**The volume per atom of Al2CoAg (P4/mmm) as a function of biaxial strain in the (001) plane**

The aim is to determine at which biaxial strain in the (001) plane the volume per atom of Al2CoAg (P4/mmm) reaches 13.57 Å³, within 0.01 Å³. This is addressed with calculations at the PBEsol level in Quantum ESPRESSO 7.5. Calculations are available only at -3, -2, -1 and 0 %.

Starting at 0 %, the calculation gives 13.61 Å³. The value obtained so far is too high. Since stretching a crystal usually gives it more volume, the next setting is -1 %, which gives 13.57 Å³. This lies within the tolerance, and no further runs are required.